Choice of strain along [100] under uniaxial stress for a target density in HfNbSi2O8 (P2)

Task: find the strain along [100] under uniaxial stress that brings the density of HfNbSi2O8 (P2) to 5.73 g/cm³ (tolerance 0.01 g/cm³). Method: PBE, program: SIESTA 5.4.2. Admissible settings: -3.6, -2.4, -1.2 and 0 %. No intermediate values can be computed.

Starting at 0 % gives 5.66 g/cm³. The current result is too low. It is known that stretching a crystal usually lowers its density. The search therefore moves to -1.2 %, which yields 5.69 g/cm³. A straight line through the last two runs reaches the target at about -2.8 %. The nearest available setting is -2.4 %, which gives 5.73 g/cm³. This meets the target 5.73 g/cm³ within the tolerance. The search ends, having taken three runs.